# Tuning the change in volume per atom of Al4AuPd (R-3m) by pressure

The pressure is sought at which the change in volume per atom of Al4AuPd (R-3m) comes to -7.41 %, to within 0.30 %. Runs use PBE with VASP. The entries for this crystal cover 2.5, 5, 7.5 and 10 GPa and no other settings.

Starting at 2.5 GPa, the run gives -2.19 %. A value above the target at the end of the range leaves only one direction open. The run with 7.5 GPa comes next and gives -5.91 %. Drawing a straight line through the last two runs puts the target near 9.5 GPa. The closest available setting is 10 GPa, which gives -7.51 %. The result lies within the tolerance, and the search stops here.